### Selecting one of the films with (110) faces by its density of states near the Fermi level

I looked for a crystal among 12 films with (110) faces with a density of states near the Fermi level of 0.474 states/eV per atom, within 0.040 states/eV per atom, calculating the density of states near the Fermi level for one candidate at a time with PBE in CP2K. The mean nearest-neighbour distance of each candidate is known from earlier calculations and is listed below.

<table>
<tr><th>candidate</th><th>crystal structure</th><th>film</th><th>mean nearest-neighbour distance (Å)</th></tr>
<tr><td>ZrTiN2(110)</td><td>P4/mmm</td><td>6.7 Å</td><td>2.158</td></tr>
<tr><td>ZnNi(110)</td><td>P4/mmm</td><td>7.7 Å</td><td>2.489</td></tr>
<tr><td>TiAl(110)</td><td>P4/mmm</td><td>14.0 Å</td><td>2.802</td></tr>
<tr><td>NiPtRu2(110)</td><td>P4mm</td><td>3.8 Å</td><td>2.482</td></tr>
<tr><td>TiN(110)</td><td>rock salt</td><td>4.5 Å</td><td>2.063</td></tr>
<tr><td>NiRuSi2(110)</td><td>–</td><td>8 Å, Ru at the surface</td><td>2.439</td></tr>
<tr><td>WGe2(110)</td><td>I4/mmm</td><td>11.7 Å</td><td>2.607</td></tr>
<tr><td>W(110)</td><td>bcc</td><td>11.3 Å</td><td>2.698</td></tr>
<tr><td>Al4Ni(110)</td><td>I4/m</td><td>4.3 Å</td><td>2.548</td></tr>
<tr><td>NbC(110)</td><td>zinc blende</td><td>8.6 Å</td><td>2.043</td></tr>
<tr><td>Ta2VC3(110)</td><td>–</td><td>9 Å, V at the surface</td><td>2.106</td></tr>
<tr><td>PdIr(110)</td><td>P4/mmm</td><td>9.7 Å</td><td>2.681</td></tr>
</table>

Earlier results for films with (110) faces show that those with a larger mean nearest-neighbour distance mostly have a higher density of states near the Fermi level. I used this to guide the choice of the next candidate.

The first candidate is W(110), whose density of states near the Fermi level comes out as 0.709 states/eV per atom. The value is above the target. Moving to a smaller mean nearest-neighbour distance, I calculated Al4Ni(110), whose mean nearest-neighbour distance is 2.548 Å, and found 0.714 states/eV per atom. The result of Al4Ni(110) departs from the expected trend and moves away from the target, so more than the mean nearest-neighbour distance is involved. The search went on. To bring the result down, I turned to NiRuSi2(110), which has a smaller mean nearest-neighbour distance of 2.439 Å. Its result is 0.565 states/eV per atom. Because this is too high, I picked ZrTiN2(110) next, with a smaller mean nearest-neighbour distance (2.158 Å). The calculation yields 0.438 states/eV per atom. With this result, the crystal meets the target value 0.474 states/eV per atom, and no further candidates were needed.